## Picking a crystal from the crystals of space group R3m that contain selenium by its formation energy

Goal: among 11 crystals of space group R3m that contain selenium, one with a formation energy of −0.247 eV/atom, within 0.010 eV/atom. I run PBE+D3(BJ) in Quantum ESPRESSO on the candidates one after the other. I list the known mean atomic mass of every candidate here:

```
candidate     mean atomic mass (u)
Ga2TeSe                         87
InSb3Se6                        95
SnSb2Te2Se2                    111
Al4Se3S                         47
InBiTeSe2                      122
Ga4Se3S                         68
AlGaTeSe2                       76
Bi3SbSe6                       122
In4Se3S                         91
Bi2Sb2Te5Se                    138
In2Sb2Te3Se3                   109
```

From what I have seen before for crystals of space group R3m that contain selenium, the mean atomic mass and the formation energy tend to rise together. I pick candidates on that basis.

First run: Ga2TeSe, with a formation energy of −0.406 eV/atom. That falls short, so I went to a higher mean atomic mass with SnSb2Te2Se2 (111 u): −0.243 eV/atom. Close enough to −0.247 eV/atom. This is the one.